This entry records a search for the thickness of a film with (11-20) faces at which In2SbP (P3m1) attains a mean nearest-neighbour distance of 2.5948 Å to within 0.0020 Å, using PBE in the unnamed plane-wave code. Calculations for this entry are available only at 4.4, 8.9, 13.3 and 17.8 Å.

The opening run is made at 8.9 Å and comes out at 2.6288 Å. The result is above what is sought. To learn which way the setting should change, a second calculation is done at 4.4 Å, which gives 2.5947 Å. This meets the target of 2.5948 Å within the tolerance, and the search is complete.